# Finding a suitable density of states near the Fermi level among films that contain germanium

The aim is to find, among 10 films that contain germanium, a crystal whose density of states near the Fermi level is 0.48 states/eV per atom to within 0.02 states/eV per atom. Candidates were calculated one after another using PBE in GPAW. The table below gives, for each candidate, the mean nearest-neighbour distance obtained in earlier calculations.

```
candidate,crystal structure,film,mean nearest-neighbour distance (Å)
PdGe(001),Pnma,12.7 Å,2.521
TaSiGe(0001),P3_212,13.4 Å,2.610
NiPdSiGe(110),Pmm2,7.1 Å,2.391
Si2Ge2SnC(100),Imm2,5.8 Å,2.112
NbGe2(0001),P6_222,9.1 Å,2.638
Ba2Sc2AlSi2Ge(010),–,"8 Å, Al at the surface",2.767
W3Si4Ge2(100),Fmm2,9.2 Å,2.551
PtGe2(010),Pnnm,6.3 Å,2.500
TiTaGe2(010),Amm2,4.5 Å,2.616
CaBe2Ge2(100),P4/nmm,8.1 Å,2.467
```

Earlier results for films that contain germanium show that those with a larger mean nearest-neighbour distance mostly have a higher density of states near the Fermi level. This tendency guides the choice of the next candidate.

For CaBe2Ge2(100), the first candidate, the calculated density of states near the Fermi level is 0.25 states/eV per atom. The next candidate is TiTaGe2(010), selected for its larger mean nearest-neighbour distance of 2.616 Å, since the previous value was too low. Its result is 1.05 states/eV per atom. The last two results define a straight line. It reaches the target at a mean nearest-neighbour distance of about 2.510 Å. Among those left, PtGe2(010) is closest, at 2.500 Å, and gives 0.50 states/eV per atom. Since the value is within the tolerance, this crystal is identified as the one sought, and no further candidates need to be examined.